### Search over pressure for a target lattice parameter c of PdPtGe2 (Pmn2_1)

For PdPtGe2 (Pmn2_1), the pressure is varied until the lattice parameter c comes to 6.157 Å within 0.005 Å. Method: PBE, program: Quantum ESPRESSO. No settings other than 0, 2.5, 5 and 7.5 GPa can be run.

Run 1, at 0 GPa: 6.229 Å. Result so far: too high. It is known that pressure usually shortens the lattice parameters. Accordingly, 5 GPa was run next and gave 6.159 Å. The result lies within the tolerance of the target, so the search was ended after two runs.